Which of 8 films with (11-20) faces has an ionisation energy of 5.56 eV, within 0.06 eV? The ionisation energy is calculated with PBEsol+D3(BJ) in VASP 6.6.1, one candidate at a time. Structure relaxation was done separately, with r2SCAN. For each candidate, the band gap is known from earlier calculations. The table shows these values.

| candidate | crystal structure | film | band gap (eV) |
|---|---|---|---|
| CaBe2As2(11-20) | P-3m1 | 7.7 Å | 1.335 |
| ZnSe(11-20) | wurtzite | 8.1 Å | 2.119 |
| Si2Ge2SnC(11-20) | P3m1 | 3.8 Å | 0.630 |
| Zn2BeSe2S(11-20) | P3m1 | 5.7 Å | 2.081 |
| Al2GaAs3(11-20) | P3m1 | 4.0 Å | 1.809 |
| CaCd2P2(11-20) | P-3m1 | 8.6 Å | 0.695 |
| AlBN2(11-20) | R3m | 7.1 Å | 1.999 |
| CaSb2O6(11-20) | P-31m | 10.6 Å | 1.920 |

Earlier results for films with (11-20) faces show that a larger band gap mostly goes with a higher ionisation energy. This guides the choice among these candidates.

The search begins with Si2Ge2SnC(11-20). The result is 4.94 eV. Too low. Next comes CaCd2P2(11-20), whose band gap is larger at 0.695 eV. Its result is 4.35 eV. CaCd2P2(11-20) does not follow the rule of thumb. Its result lies further from the target. The band gap is clearly not the only factor, and the search goes on. Since the result is too low, the next choice is Al2GaAs3(11-20), with a larger band gap of 1.809 eV. The calculation gives 5.55 eV. This crystal meets the target. No further candidates are needed.